Objective: identify which of 10 crystals of space group Pnma has a volume per atom of 12.91 Å³, within 0.60 Å³. The volume per atom is calculated with PBEsol in the unnamed code, one candidate at a time. Each candidate's mean atomic mass is available in advance, as listed:

```
candidate,mean atomic mass (u)
CoSi,43.5
LaLuS3,82.0
TiPtSi,90.3
Al2GeO4F2,25.4
CaHfS3,62.9
KTlTe,123.7
Ba2SiO4,52.4
SnSeO4,43.6
NaCdSb,85.7
Sr3SiO,61.4
```

Among crystals of space group Pnma, mean atomic mass and volume per atom mostly rise together in earlier results: a higher mean atomic mass goes with a larger volume per atom. The search uses this.

Candidate 1: LaLuS3. Result: 23.44 Å³.

The result is above the target, so the next candidate has a lower mean atomic mass: CoSi, at 43.5 u. It gives 11.27 Å³.

Joining the last two results by a straight line gives a mean atomic mass of roughly 48.7 u for the target. The closest candidate left is Ba2SiO4, with 52.4 u. It gives 15.62 Å³.

By a linear estimate from the last two results, the target lies at a mean atomic mass near 46.9 u. SnSeO4, at 43.6 u, is the closest remaining candidate and gives 15.48 Å³.

Search closed without a match. The results so far and the search rule place the wanted crystal at a mean atomic mass between 43.5 u and 43.6 u. None of the untried candidates falls in that interval. Closest result: CoSi, at 11.27 Å³.